## Target volume per atom of BaTiO3 (cubic perovskite) and the corresponding share of Ba replaced by Sr

The question is at which share of Ba replaced by Sr the volume per atom of BaTiO3 (cubic perovskite) comes to 12.18 Å³, within 0.05 Å³. It was answered by calculations with rigid-ion Morse using LAMMPS. Runs are restricted to the settings 0, 33.3, 66.7 and 100 %.

The search was begun at 33.3 %, where 12.58 Å³ was obtained. The result exceeds the target. Since one run cannot indicate the direction, a further run was made at 0 %, which yielded 12.82 Å³. A straight line through the last two runs reaches the target at about 89 %. The nearest available setting, 100 %, gave 12.07 Å³. With the target enclosed by the runs at 33.3 % and 100 %, the setting 66.7 % was chosen in between. It yielded 12.33 Å³. The search was concluded without success. Neighbouring settings 66.7 % and 100 % give results on either side of 12.18 Å³, but outside the tolerance. A linear estimate puts the target at roughly 86 %, while the best available result is 12.07 Å³, for 100 %.